Calculations with PET-OMat-S+D3(BJ) in UPET are used to find, among 11 point defects in crystals that contain sulfur, one whose change in volume per atom is 3.306 % within 0.200 %. Candidates are taken one at a time.

The following table lists the distance to the site's neighbours of the candidates, drawn from calculations carried out earlier.

| candidate | crystal structure | defect | mean distance to neighbours (Å) |
|---|---|---|---|
| In4Se3S | C2/m | 12.5% Pb | 2.8317 |
| Cd5Te4S | R3m | Bi-doped, cell of 30 atoms | 2.8240 |
| W2Mo3Se7S3 | Cm | P-doped, cell of 30 atoms | 2.4428 |
| SnSeS | P3m1 | N-doped, cell of 36 atoms | 2.1992 |
| Hf2Si2SeS | P4mm | C-doped, cell of 24 atoms | 2.3474 |
| HfSnSe2S2 | P3m1 | V-doped, cell of 24 atoms | 2.4656 |
| MgIn2S4 | I4_1/amd | Sn-doped, cell of 28 atoms | 2.6515 |
| Zn3TeSeS | P3m1 | P-doped, cell of 24 atoms | 2.2848 |
| WMoSeS3 | P3m1 | 8.33% Bi | 2.8350 |
| HgS | P3_221 | N-doped, cell of 24 atoms | 2.1116 |
| Ga3InSe2S2 | P3m1 | Al-doped, cell of 32 atoms | 2.3515 |

The choice is guided by earlier results for point defects in crystals that contain sulfur: within that group, those with a larger distance to the site's neighbours mostly show a larger change in volume per atom. The first candidate is N-doped HgS, with a change in volume per atom of −1.899 %. Since the result falls short of the target, WMoSeS3 with 8.33% Bi is chosen next for its larger distance to the site's neighbours of 2.8350 Å. Its value is 3.236 %. Being within the tolerance, this crystal satisfies the search, and no further candidates are examined.